# Which of the crystals of space group Pmm2 that contain ruthenium has the target shear modulus?

We look for a crystal with a shear modulus of 47 GPa, give or take 5 GPa, among 14 crystals of space group Pmm2 that contain ruthenium. The shear modulus is computed for one candidate after another, with MACE-MPA-0 in MACE. Earlier calculations give the formation energy of each candidate, listed below.

```
candidate      formation energy (eV/atom)
Co2NiRuSi8                         -0.421
TiTaCo5Ru                          -0.227
CuRu3                               0.222
CoNiRu                              0.114
TaNbCo5Ru                          -0.177
AlCuRu2                            -0.090
PtIrRuW                            -0.167
NiRu3                               0.091
TaAlCo5Ru                          -0.201
Ta3Co5Rh2Ru2                       -0.287
Ru5Re3                             -0.040
TiCo2RuSi8                         -0.354
Co2PdRuSi8                         -0.374
Ti2TaNbCu2Ru2                      -0.222
```

In earlier results for crystals of space group Pmm2 that contain ruthenium, the ones whose formation energy is higher mostly have a shear modulus that is higher, so the formation energy is a useful guide here. We start with PtIrRuW, which gives a shear modulus of 153 GPa. Being too high, this points towards a lower formation energy. The candidate Co2NiRuSi8, with a formation energy of -0.421 eV/atom, gives 40 GPa. Drawing a straight line through the last two points, the target should sit at a formation energy near -0.405 eV/atom. The closest remaining candidate is Co2PdRuSi8 at -0.374 eV/atom, which gives 22 GPa. This time the rule of thumb did not hold: Co2PdRuSi8 took us further from the target. So the formation energy is not all that matters here. The search goes on. Since the result falls short, the next pick has a higher formation energy: TiTaCo5Ru at -0.227 eV/atom, yielding 91 GPa. A straight line through the last two results puts the target at a formation energy of about -0.321 eV/atom. Of the candidates left, TiCo2RuSi8 comes nearest (-0.354 eV/atom), and it gives 48 GPa. So this is the one, and no further candidates need checking.